Calculations with PBEsol in VASP 6.6.1 are used, one candidate at a time, to find which of 11 crystals of four elements has an effective electron mass of 0.56 mₑ to within 0.02 mₑ. From earlier calculations, the band gap is available for every candidate. These values appear in the table that follows.

```
candidate     structure  band gap (eV)
Al3GaSbAs3         Pmm2          0.789
ZrHf3Ni4Sn4       P-43m          0.413
Al4Ga2Sb3As3         Cm          0.332
Mg3Cd3Se5S         P3m1          1.234
CaZr2PbO6          Pmm2          3.250
La4Se3SO2        Pmc2_1          1.720
Sc2AlGa3N6         P3m1          1.316
Li8SiSnO8          Amm2          3.334
Y2AlInO6             R3          3.734
Rb2SnPbI6        P4/mmm          0.559
Mg3Cd5SeS7         P3m1          1.109
```

Within crystals of four elements, earlier results show that the effective electron mass is mostly larger where the band gap is larger. This tendency guides the selection.

1. A first calculation for Al3GaSbAs3 yields 0.11 mₑ.
2. Next comes CaZr2PbO6, chosen for its larger band gap of 3.250 eV because the last result was too low, and it yields 0.63 mₑ.
3. Next comes La4Se3SO2, chosen for its smaller band gap of 1.720 eV because the last result was too high, and it yields 0.56 mₑ.

Since the result is close enough to the target of 0.56 mₑ, this is the crystal sought, found after three runs.